We have 13 crystals of space group I4mm and want the one whose effective hole mass is 1.4 mₑ, give or take 0.1 mₑ. Using r2SCAN in VASP 6.6.1, we compute the effective hole mass candidate by candidate. Here is the minimum direct gap for each candidate, taken from earlier calculations.

```
candidate,minimum direct gap (eV)
Ca3HfTiO7,2.6
ZrHfPb2O6,3.1
ZrTiGe2O6,3.0
Ba4BiPSe,0.7
HfGeN2O,1.3
Ca3HfSnO7,4.3
Mg4PbSe2S3,1.4
LaMgAlO4,3.5
AlGaInN3,2.0
SrLaInO4,4.1
LaScCdO4,2.1
Sr2Ca2BiSbO,1.3
YScInN3,1.1
```

Earlier results for crystals of space group I4mm show that those with a larger minimum direct gap mostly have a larger effective hole mass. We use this to guide the choice. The first candidate is LaScCdO4, and its effective hole mass comes out as 1.0 mₑ. That is too low, so next we take a crystal with a larger minimum direct gap: ZrHfPb2O6, whose minimum direct gap is 3.1 eV. It gives 0.6 mₑ. The result for ZrHfPb2O6 moved away from the target, against the rule of thumb, so the minimum direct gap is not all that counts. We carry on with the search. Since the result is below the target, we pick Ca3HfSnO7, with a larger minimum direct gap of 4.3 eV. Result: 1.3 mₑ. This is the crystal we were looking for, found after three runs.